For NaCl (rock salt), the share of Cl replaced by F giving a Poisson's ratio of 0.254 (within 0.001) is determined by a series of PBEsol runs in Quantum ESPRESSO. Calculations are available for 0, 25, 50, 75 and 100 % only.

At 50 %, the first run yields 0.247.

With the value too low and only one run available, the direction is unknown. A second run is therefore made at 75 %, giving 0.242.

The target is estimated at about 15 % by a straight line through the last two points. A run at 25 %, the nearest available setting, gives 0.251.

From the last two runs, a straight line suggests about 8 %. The closest setting available is 0 %, which yields 0.254.

This result lies within the tolerance, so no further runs are made.